This section looks for the share of Fe replaced by Zn at which Fe (bcc) has a lattice parameter a of 2.8643 Å. A deviation of 0.0005 Å is allowed. The calculations use r2SCAN in VASP. Runs are possible only at the following settings: 0, 3.12, 6.25 and 12.5 %.

A first run is made at 0 %. It gives 2.8607 Å. The first result, taken at the outermost setting, was under the target. The search can only move one way from there, so 3.12 % followed, giving 2.8640 Å. The result matches 2.8643 Å within the tolerance. So the search stops after two runs.